This page records a search for the biaxial strain in the (001) plane that brings the in-plane stress of ZrTiH2 (Pm) to 3.0 GPa (tolerance 0.3 GPa), using PBE as implemented in VASP. The available settings are limited to -1.5, -0.75, +0.75 and +1.5 %.

A first calculation at -0.75 % gives a value of -1.5 GPa.

So far the value is too low. It is known that more stretching needs more tensile stress. The search therefore continues with +0.75 %, and the result is 1.5 GPa.

The last two runs, joined by a straight line, point to approximately +1.50 %. At +1.5 %, the closest available setting, the value is 3.0 GPa.

With 3.0 GPa at +1.5 %, the target of 3.0 GPa is met after three runs.